From 17 crystals that contain manganese, a crystal with an effective hole mass of 1.060 mₑ, within 0.100 mₑ, was sought. Each candidate was calculated individually with PBEsol in GPAW 26.7.0. For each candidate, the band gap was already available from earlier calculations and is listed here.

| candidate | structure | band gap (eV) |
|---|---|---|
| CaMnSeS | Cm | 0.5 |
| MnZn3Te3Se | Amm2 | 0.5 |
| MnTl4SnF12 | R-3m | 2.2 |
| Li2MnSnS4 | Pc | 0.9 |
| Mn2BiSbSe4I2 | Cm | 0.3 |
| Mn2CuBiSe4 | Cm | 0.3 |
| MnCd2S3 | Imm2 | 0.4 |
| CsRbMnHgF6 | F-43m | 1.4 |
| MnNiBi2O6 | R3 | 0.6 |
| MgMnTe2 | P3m1 | 0.4 |
| CaMnO3 | R-3 | 1.7 |
| CaMnF6 | Fm-3m | 2.4 |
| MnCdCu4Si2Se8 | Pm | 0.5 |
| RbMnCuS2 | I-4m2 | 1.2 |
| Mn3Se2S | C2/m | 0.3 |
| CsKMnF4 | I4mm | 1.5 |
| Rb2MnTe2 | Ibam | 0.8 |

Earlier results for crystals that contain manganese showed that those with a larger band gap mostly had a larger effective hole mass. This guided the choice of candidates.

A first calculation for MnNiBi2O6 yielded an effective hole mass of 0.837 mₑ. The value was below the target. A crystal with a larger band gap, Rb2MnTe2 at 0.8 eV, was calculated next and yielded 0.659 mₑ. For Rb2MnTe2, the value moved away from the target in spite of the rule of thumb. Other factors besides the band gap evidently played a role, and further candidates were calculated. Since the value fell short of the target, the next candidate had a larger band gap. This was Li2MnSnS4 (0.9 eV), which gave 0.845 mₑ. The next candidate, RbMnCuS2, was chosen for its larger band gap of 1.2 eV, because the previous value was too low. It gave 1.118 mₑ. This value agreed with the target of 1.060 mₑ within the tolerance, and the crystal was taken as the one sought.